We look for the strain along [110] under uniaxial stress that brings the mean nearest-neighbour distance of BaZrO3 (cubic perovskite) to 2.266 Å, within 0.001 Å, using vdW-DF-cx calculations in SIESTA. We can compute the crystal only at -2.4, -1.6, -0.8 and 0 %.

We start at -2.4 % and obtain 2.251 Å.

So far the result is too low, and physics points the way: stretching a crystal usually moves its atoms apart. The search therefore tries -0.8 % and obtains 2.266 Å. That meets the target of 2.266 Å within the tolerance, so no further runs are needed.